### Search over pressure for a chosen lattice parameter b in Mg2Cd2TeS3 (Pmmm)

For Mg2Cd2TeS3 (Pmmm), the pressure giving a lattice parameter b of 5.40 Å within 0.01 Å is sought by calculation (r2SCAN, GPAW). Runs can be set up at 0, 2, 4 and 8 GPa. Intermediate settings are not possible.

Starting at 0 GPa, the result is 5.58 Å. Current value: too high. Since pressure usually shortens the lattice parameters, the next setting is 4 GPa. Result: 5.48 Å. A straight line through the last two runs reaches the target at about 7.2 GPa. Nearest available setting 8 GPa: 5.40 Å. The target was 5.40 Å, and this result is within tolerance. Done.

For reference, the full sequence of runs is tabulated below.

| pressure (GPa) | b (Å) |
|---|---|
| 0 | 5.58 |
| 4 | 5.48 |
| 8 | 5.40 |